The search seeks, among 13 crystals that contain hafnium, one with a density of 7.645 g/cm³ to within 0.300 g/cm³, calculating each candidate in turn with r2SCAN in VASP.

For each candidate the mean atomic mass is known beforehand:

```
candidate   structure  mean atomic mass (u)
Hf5Ta           P-62m                178.90
ZrHf2TiWN5       Imm2                 74.99
Sr2HfPbO6        Pmm2                 65.69
Hf4C3O           R-3m                 95.75
Hf3TiN4          Cmmm                 79.92
HfNbN2           C2/m                 74.85
HfTi3N4         Pm-3m                 47.26
HfNb3O8          C222                 48.77
HfTe          WC type                153.05
HfTi6N7        I4/mmm                 40.27
Sr2ZrHfP4        Cmmm                 71.11
Na2Hf3Cl8         R3m                 66.54
Hf2WMoN4         C2/m                 86.60
```

The choice is guided by earlier results for crystals that contain hafnium, in which the density is mostly higher where the mean atomic mass is higher.

Calculation begins with Hf3TiN4, whose density is 11.984 g/cm³. Too high, so the search turns to a lower mean atomic mass, choosing HfTi6N7 (40.27 u), which gives 6.769 g/cm³. From the last two results, a linear estimate gives a mean atomic mass of about 46.93 u. The closest candidate left is HfTi3N4 (47.26 u), which gives 7.750 g/cm³. It is thus the crystal sought, found after three runs.